Among 12 crystals that contain sulfur, a crystal with a minimum direct gap of 2.11 eV (tolerance 0.06 eV) was sought. Each candidate was calculated in turn with PBE in CP2K 2026.2. The formation energy of each candidate was already known from earlier calculations and is listed below.

<table>
<tr><th>candidate</th><th>formation energy (eV/atom)</th></tr>
<tr><td>LiNbS2 (P6_3/mmc)</td><td>−1.363</td></tr>
<tr><td>HgPb3S4 (R-3m)</td><td>−0.421</td></tr>
<tr><td>Pb6TeSe4S (P-6m2)</td><td>−0.451</td></tr>
<tr><td>MgZn4S5 (R3m)</td><td>−0.923</td></tr>
<tr><td>ScAlGaInS6 (R3)</td><td>−1.021</td></tr>
<tr><td>CdSn4Te2S3 (R3m)</td><td>−0.356</td></tr>
<tr><td>Zn3Cd2Se2S3 (R3m)</td><td>−0.682</td></tr>
<tr><td>Cs2Al2SO3 (R-3m)</td><td>−2.196</td></tr>
<tr><td>KYTeS (R3m)</td><td>−1.667</td></tr>
<tr><td>LaScS3 (P3m1)</td><td>−1.938</td></tr>
<tr><td>Cu6TeSCl2 (C2)</td><td>−0.108</td></tr>
<tr><td>AgAu3S2 (C2/m)</td><td>0.098</td></tr>
</table>

For crystals that contain sulfur, earlier results indicated that the minimum direct gap was mostly smaller where the formation energy was higher. The search made use of this.

The first candidate was ScAlGaInS6, with a minimum direct gap of 1.61 eV.

The value was below the target. LiNbS2 followed, with a lower formation energy of −1.363 eV/atom, and yielded 1.59 eV.

The rule of thumb failed for LiNbS2, whose result moved further from the target. The formation energy was clearly not the only influence, and the search proceeded. To bring the value up, a lower formation energy was needed. KYTeS, at −1.667 eV/atom, was calculated and returned 2.14 eV.

This crystal fulfilled the target, 2.11 eV, and the search ended after three runs.